To determine the pressure at which BaSnO3 (cubic perovskite) attains an elastic constant C12 of 114 GPa, within 3 GPa, a series of PBEsol calculations was carried out in VASP. Calculations are available only at 0, 5, 10 and 20 GPa, so the search is confined to these settings.

At 0 GPa, the initial run yields 85 GPa.

With the first run placed at one end of the range of settings and its result too low, the remaining candidates all lay on one side, and the following run, at 10 GPa, gave 114 GPa. This lies within the tolerance, and the search ended there.